We seek the pressure at which the mean nearest-neighbour distance of GeTe (R3m) comes to 2.844 Å, within 0.001 Å. Each run is a calculation with PBEsol in SIESTA. Only the settings 0, 1, 2 and 4 GPa can be computed.

The first run, at 0 GPa, gives 2.859 Å.

The current value is too high. Since pressure usually brings the atoms closer together, the setting should move accordingly. The next run uses 2 GPa. Its value is 2.844 Å. The tolerance is satisfied. The search therefore ends.